We ask at which biaxial strain in the (001) plane the volume per atom of Mg3Cu3As4 (P-43m) reaches 20.59 Å³, within 0.03 Å³, and answer this with PET-OMat-S calculations in UPET. Runs are available at 0, +1, +2 and +3 % and at no other settings.

The first run, at 0 %, gives 20.27 Å³.

The value so far is too low. Since stretching a crystal usually gives it more volume, the next run moved to +2 %, which gave 20.59 Å³.

This meets the target of 20.59 Å³ within the tolerance, which concludes the search.